Finding a suitable ionisation energy among films with (100) faces

The question was which of 13 films with (100) faces would reach an ionisation energy of 9.0 eV, to within 0.1 eV. To answer it, the ionisation energy was calculated for one candidate after another with PBEsol+D3(BJ), using GPAW. The crystal structures used here had been relaxed beforehand with PBEsol. Earlier calculations had given the band gap for each candidate, as shown in the following table.

<table>
<tr><th>candidate</th><th>crystal structure</th><th>film</th><th>band gap (eV)</th></tr>
<tr><td>SiGeO4(100)</td><td>C2/m</td><td>13.1 Å</td><td>0.2</td></tr>
<tr><td>AlGa3O6(100)</td><td>–</td><td>12 Å, Al at the surface</td><td>2.6</td></tr>
<tr><td>GaIn4P5(100)</td><td>Imm2</td><td>8.2 Å</td><td>1.2</td></tr>
<tr><td>SiO2(100)</td><td>rutile</td><td>4.2 Å</td><td>4.7</td></tr>
<tr><td>AlGa2P3(100)</td><td>I-4m2</td><td>7.7 Å</td><td>1.2</td></tr>
<tr><td>SnSiO4(100)</td><td>P-42_1m</td><td>6.7 Å</td><td>1.9</td></tr>
<tr><td>ZnCd2SeS2(100)</td><td>Imm2</td><td>8.1 Å</td><td>1.7</td></tr>
<tr><td>MgCdSe2(100)</td><td>Pmn2_1</td><td>8.5 Å</td><td>2.0</td></tr>
<tr><td>SnO2(100)</td><td>P4_2/mnm</td><td>11.9 Å</td><td>1.5</td></tr>
<tr><td>GaIn2Sb3(100)</td><td>I-4m2</td><td>9.0 Å</td><td>0.5</td></tr>
<tr><td>Ga3InO6(100)</td><td>–</td><td>12 Å, In at the surface</td><td>2.1</td></tr>
<tr><td>ZnSiO3(100)</td><td>C2/m</td><td>5.9 Å</td><td>2.6</td></tr>
<tr><td>InAgSe2(100)</td><td>P4/nmm</td><td>7.9 Å</td><td>0.2</td></tr>
</table>

Earlier results for films with (100) faces showed that those with a larger band gap mostly had a higher ionisation energy, and this was used to guide the choice of candidates. I started with GaIn4P5(100), which gave 5.3 eV. This was too low, so a crystal with a larger band gap was chosen next: SiO2(100), whose band gap was 4.7 eV. It gave 8.9 eV. This identified the crystal that had been sought, so no more candidates were checked.